## ScInO3 (R32): reaching a target density by varying the pressure

The aim is a density of 5.808 g/cm³ for ScInO3 (R32), within 0.010 g/cm³, by changing the pressure. Each setting was calculated with PBEsol, using GPAW 26.7.0. Keep in mind that we can only run the calculations at 0, 2, 4, 6 and 8 GPa, so the answer has to be one of those settings.

At 0 GPa, the starting point, the result is 5.680 g/cm³. The current result is too low, and pressure raises the density. Putting those two together, the next setting to try was 2 GPa. It gave 5.743 g/cm³. Drawing a straight line through the last two results puts the target at roughly 4.1 GPa. The closest setting I could use is 4 GPa, and it gives 5.805 g/cm³. That is close enough to 5.808 g/cm³, so no further runs were needed.

The table below collects all of these runs, in the sequence in which they were carried out.

| pressure (GPa) | density (g/cm³) |
|---|---|
| 0 | 5.680 |
| 2 | 5.743 |
| 4 | 5.805 |